Our goal is a density of 5.412 g/cm³, within 0.060 g/cm³, and the candidates are 12 crystals of space group P3m1. Each is calculated separately with PBE using VASP 6.6.1. We already have the mean atomic mass for all candidates, and it is listed below.

```
candidate  mean atomic mass (u)
Nb2PtSe5                  96.97
Ga4Sb3P                   84.39
GaSb3                    108.75
Si4Ge                     36.99
Ge5Sn                     80.31
GaAsSe3                   76.31
Al3InN4                   31.47
Zn2BeO3                   31.29
Ga2Ge2Se3                 74.52
Zn4SO3                    42.70
Cd4SeS3                   78.10
Cd2S                      85.63
```

The choice of candidates is guided by what earlier results show for crystals of space group P3m1, namely that those with a higher mean atomic mass mostly have a higher density. We start with GaAsSe3, for which the calculation gives 5.234 g/cm³. The result falls short of the target. We therefore choose Cd4SeS3, with its higher mean atomic mass of 78.10 u, and the calculation gives 4.770 g/cm³. With Cd4SeS3, the value moved away from the target rather than toward it. This shows that the mean atomic mass is not the only factor, and the search goes on. Because the last value is too low, the next candidate should have a higher mean atomic mass. Nb2PtSe5, at 96.97 u, is chosen and yields 6.687 g/cm³. From the last two points, a straight line reaches the target at a mean atomic mass of about 84.42 u. We therefore calculate Ga4Sb3P, whose mean atomic mass of 84.39 u is closest, and obtain 5.065 g/cm³. If the last two results are joined by a straight line, the target falls at a mean atomic mass of about 87.08 u. The nearest candidate still available is Cd2S, at 85.63 u, with a result of 5.382 g/cm³. This crystal is therefore the one the search was looking for.